Search over pressure for a target mean nearest-neighbour distance of Sn3SeS5 (P3m1)

For Sn3SeS5 (P3m1), the pressure is varied until the mean nearest-neighbour distance comes to 2.5790 Å, within 0.0005 Å. The calculations use PET-MAD-S 1.6+D3(BJ) in UPET 0.3.1. The available settings are 0, 0.5, 1 and 1.5 GPa, and runs at any other setting are not possible.

Starting at 1 GPa gives 2.5819 Å.

Because pressure usually brings the atoms closer together, a value that is too high calls for a move toward 1.5 GPa. That run gives 2.5787 Å.

That meets the target of 2.5790 Å. Search complete.

For exactly 2.5790 Å, interpolation between the runs gives about 1.453 GPa.